The question here is at which strain along [010] under uniaxial stress the volume per atom of AlIn3N4 (C2/m) reaches 11.426 Å³, within 0.010 Å³. We answer it with PET-MAD-S 1.6+D3(BJ) calculations in UPET. The available settings are limited to -1, 0, +1 and +2 %.

The first calculation is done at 0 %. It comes out at 11.402 Å³. Our current value is too low, and stretching a crystal usually gives it more volume. The search therefore moves to +2 %, which gives 11.525 Å³. The target lies between the results at 0 % and +2 %, so we try +1 %, which lies between them. It gives 11.464 Å³. Between the neighbouring settings 0 % and +1 %, the results bracket the target of 11.426 Å³, but neither lies within the tolerance. So no available setting works here. The nearest is 0 %, giving 11.402 Å³, and a straight line between the two results suggests the target would be met at about +0.4 %.